Runs with PET-MAD-S 1.6 in UPET are used to pin down the strain along [1-100] under uniaxial stress at which the volume per atom of GeC (R-3m) equals 12.40 Å³, to within 0.01 Å³. Runs can only be done at 0, +1, +2 and +3 %. Nothing in between is available.

A first calculation at 0 % comes out at 12.22 Å³. Because stretching a crystal usually gives it more volume, and the current value is too low, +2 % is the setting to try next. It gives 12.41 Å³. That is within the tolerance of the target, so the search stops here after two runs. For the record, interpolation gives about +1.89 % as the setting for exactly 12.40 Å³.